At which share of Zn replaced by Cd does the band gap of MgZn5O6 (Cm) reach 0.449 eV, within 0.070 eV? Calculations with AM05+U in VASP are used to find it. The crystal structures had been relaxed beforehand with PBE. Calculations are limited to 0, 40, 60, 80 and 100 %.

A first calculation at 100 % yields 0.183 eV.

Too low at the extreme setting, so the next run moves inward. At 80 % the result is 0.405 eV.

That meets the target of 0.449 eV. Search complete.